For NiSb2 (Pnnm), the question is which biaxial strain in the (010) plane yields a mean nearest-neighbour distance of 2.5119 Å within 0.0005 Å. Calculations with PBEsol, carried out in the unnamed plane-wave code, provide the answer. It should be kept in mind that the calculations were restricted to -1.6, -0.8, 0, +0.8 and +1.6 %.

Starting at 0 %, the result is 2.5155 Å. The current value is too high, and the physics offers a clear guide here: stretching a crystal usually moves its atoms apart. Following this, the search turns to -1.6 %, where the value is 2.5118 Å. The value falls within the tolerance, and the search stops here, having used two runs.